Target: a density of 5.99 g/cm³ for GaN (zinc blende), with a tolerance of 0.01 g/cm³. The setting to vary is the biaxial strain in the (001) plane, and the calculations use PBEsol in the unnamed plane-wave code. The settings available for the runs are -2.4, -1.2, 0, +1.2 and +2.4 %, and no others.

First setting: 0 %. Result: 6.11 g/cm³.

The value so far is too high. Since stretching a crystal usually lowers its density, we move to +1.2 %, which gives 6.05 g/cm³.

Following a straight line through the two latest results, the target should lie near +2.4 %. The run at +2.4 %, the nearest setting, gives 5.99 g/cm³.

That is within the tolerance, and the search ends after three runs.